# Matching a wanted band gap within crystals of space group I-42d

Out of 10 crystals of space group I-42d, which has a band gap of 0.8 eV, within 0.1 eV? I computed candidates one after another with PBEsol in SIESTA. The volume per atom of every candidate is already known from previous calculations:

```
candidate  volume per atom (Å³)
Ga2GeSe                   24.21
AlAuS2                    20.67
Lu2GeTe                   34.55
ZnGeP2                    20.17
MgSiP2                    21.04
TiZnN2                    11.90
MgSiN2                    10.74
MgSiAs2                   23.78
Cd2TeS                    28.73
SrSiAs2                   25.06
```

Earlier results for crystals of space group I-42d show that a larger volume per atom mostly goes with a smaller band gap, which guides the choice here.

1. First up: ZnGeP2, giving 1.1 eV.
2. Above the target. A larger volume per atom is tried with MgSiAs2 (23.78 Å³), which gives 1.2 eV.
3. MgSiAs2 breaks the rule of thumb and moves away from the target. The volume per atom isn't everything. Since the value is too high, the next candidate is Cd2TeS, whose volume per atom is larger (28.73 Å³). Result: 0.8 eV.

This crystal fits, so the search stops.